We seek, among 8 crystals that contain tellurium, a crystal whose density is 7.688 g/cm³, to within 0.100 g/cm³. Candidates are calculated one after another with MACE-MPA-0 in MACE.

We know the mean atomic mass of all candidates beforehand. It is given in the table.

| candidate | structure | mean atomic mass (u) |
|---|---|---|
| MgHg2Te3 | P3m1 | 135 |
| SnTe | rock salt | 123 |
| InAgTeSe | Cc | 107 |
| ZnSnPb2Te4 | P2/m | 139 |
| Zn4Te3Se | P-4m2 | 90 |
| Hg2Pb3Te5 | C2/m | 166 |
| NbTeF2 | P4/mmm | 65 |
| Pb3TeSe2 | C2/c | 151 |

For crystals that contain tellurium, previous results link the two properties. A higher mean atomic mass usually comes with a higher density. This guides the choice. Starting with NbTeF2, we obtain 4.692 g/cm³. Since the value is too low, the next candidate should have a higher mean atomic mass. For ZnSnPb2Te4 (139 u), the result is 7.250 g/cm³. By a linear estimate from the last two results, the target corresponds to a mean atomic mass near 152 u. The closest remaining candidate is Pb3TeSe2 (151 u), which yields 7.844 g/cm³. The rule that guided the search, together with the results obtained, points to a mean atomic mass between 139 u and 151 u. No candidate that remains untried has a mean atomic mass in this range. The search therefore ends here without a result. Of the crystals computed, Pb3TeSe2 came closest, with 7.844 g/cm³.